Target: an electron affinity of 4.136 eV for TiO2 (Pnma), give or take 0.010 eV. The setting to find is the thickness of a film with (001) faces. Calculations are done with PBE in CP2K 2026.2. Structure relaxation was done separately, with PBEsol. The available settings are 4.5, 9, 13.5 and 18.1 Å. There are no runs at any other setting.

The first calculation, at 13.5 Å, yields 3.916 eV.

That is too low, and one run does not tell us which way to go. So a second run at 9 Å: it gives 3.931 eV.

Right direction, too short a step. So we go on to 4.5 Å, which gives 4.130 eV.

Inside the tolerance. The search finishes after three runs.